**Picking from crystals that contain tantalum by density of states at the Fermi level**

I look for a density of states at the Fermi level of 0.73 states/eV per atom, within 0.03 states/eV per atom, among 11 crystals that contain tantalum. The calculations are done with PBE in VASP, one crystal at a time. For the structures I relied on a prior relaxation with PBEsol, a separate method from the one behind these numbers. For every candidate the mean atomic mass is known in advance, as the following table shows.

```
candidate    structure  mean atomic mass (u)
Ta3Co3SiGe2        P-6                 99.22
Ta3Pt3SiGe2        P-6                144.60
Ta3Ir3SiGe2        P-6                143.65
TaSiC2          P6_3mc                 58.26
ScTaRu2        Heusler                107.01
Ta3Ru3SiGe2        P-6                113.27
TaCrC2            R-3m                 64.24
TaNbN2           P-6m2                 75.47
TiTa              Cmmm                114.41
TaAl2Ir          I-4m2                106.78
TaAl2Co          I-4m2                 73.46
```

I rely on a pattern seen earlier for crystals that contain tantalum: those with a higher mean atomic mass mostly show a higher density of states at the Fermi level.

To begin, I calculate TaNbN2 and obtain a density of states at the Fermi level of 0.19 states/eV per atom. The value falls short, so I look for a higher mean atomic mass and pick Ta3Ru3SiGe2, at 113.27 u. Its result is 0.71 states/eV per atom. This is near enough to 0.73 states/eV per atom, and I take this crystal as the one sought.